Aim: to find the pressure at which the lattice parameter a of ZrHf3O8 (Cmmm) reaches 7.1453 Å, within 0.0030 Å. Method: PBE calculations in VASP. Only the settings 0, 2.5, 5 and 7.5 GPa are available for the calculations.

An initial run at 0 GPa returns 7.1894 Å.
At this stage the result is too high, and pressure usually shortens the lattice parameters. Setting 2.5 GPa is therefore run next. It gives 7.1658 Å.
On a linear estimate the target lies at about 4.7 GPa. Of the settings available, 5 GPa is nearest. It gives 7.1432 Å.
That lies within the tolerance, and no further runs are needed.